Search among crystals that contain aluminium for a given band gap

Among 10 crystals that contain aluminium, a crystal with a band gap of 1.69 eV is sought, within a tolerance of 0.20 eV. Each candidate is calculated in turn, with HSE06@PBE in GPAW 26.7.0. The structures used here are those obtained from a relaxation with PBE. The mean atomic mass is already known for every candidate and is listed below.

| candidate | structure | mean atomic mass (u) |
|---|---|---|
| Al2Ga2InSb4As | Cm | 87.02 |
| Al3AsP2 | Pmn2_1 | 36.30 |
| Al2Ga3In3N8 | P3m1 | 44.98 |
| AlInO3 | I4/mcm | 37.96 |
| LaLuAl2O6 | I-42m | 46.38 |
| LiAlO2 | R3m | 16.48 |
| AlInO3 | P6_3/mmc | 37.96 |
| LuAlSi2O7 | C2/m | 33.65 |
| Y3AlO6 | Cm | 38.97 |
| Al2Se3 | C2/m | 58.18 |

Earlier results for crystals that contain aluminium show that those with a higher mean atomic mass mostly have a smaller band gap. This trend guides the choice of candidates here.

1. For AlInO3 (P6_3/mmc), the first candidate, the calculation gave 3.74 eV.
2. The result exceeds the target. The next candidate is therefore Al2Se3, whose mean atomic mass is higher at 58.18 u. Its result was 1.63 eV.

The result matches the target of 1.69 eV, so this is the crystal that was looked for. The search took two runs.